The pressure required for the lattice parameter a of ZnO (wurtzite) to reach 3.207 Å, within a tolerance of 0.004 Å, is located by a series of PBEsol runs in Quantum ESPRESSO 7.5. Calculations were restricted to 0, 4, 8 and 12 GPa.

An initial run at 8 GPa yields 3.179 Å. The value obtained so far was too low. Since pressure usually shortens the lattice parameters, the search was moved to 4 GPa, where 3.204 Å was obtained. The result falls within the tolerance, and the search was terminated at this point.